**Finding the biaxial strain in the (001) plane that gives Si2GeN4 (Cc) the wanted band gap**

The task is to find the biaxial strain in the (001) plane at which the band gap of Si2GeN4 (Cc) reaches 4.506 eV, within 0.020 eV. We answer this with mBJ calculations in VASP 6.6.1. All structures used here were first relaxed with PBEsol. The available settings are -2, -1, 0, +1 and +2 %. Nothing in between can be computed.

At 0 %, our first calculation gives 4.344 eV. That is too low. One run does not tell us which way to go, so we make a second run at +2 %, which gives 3.937 eV. A linear estimate from the last two runs points to about −0.8 %. We take −1 %, the closest available setting, and get 4.457 eV. The direction was right but the step was too small. Going on to −2 %, we get 4.503 eV. The result lies within the tolerance, which completes the search.